This experiment determines, with PBE in VASP, the biaxial strain in the (010) plane at which VMoC2 (Pmma) has a volume per atom within 0.010 Å³ of 10.072 Å³. Only the settings 0, +0.5, +1 and +1.5 % are available for the calculations.

At 0 % the first result is 9.965 Å³. At this stage the result is too low, and stretching a crystal usually gives it more volume. Setting +1 % is therefore run next. It gives 10.102 Å³. With the target lying between the results at 0 % and +1 %, a run at +0.5 % follows, returning 10.033 Å³. No setting meets the tolerance. The target of 10.072 Å³ lies between the results for the neighbouring settings +0.5 % and +1 %, but neither result is close enough. The nearer is +1 %, with 10.102 Å³. A straight line between the two results reaches the target at about +0.78 %.

All calculations performed are summarised in the following table, in chronological order.

| strain (%) | volume per atom (Å³) |
|---|---|
| 0 | 9.965 |
| 1 | 10.102 |
| 0.5 | 10.033 |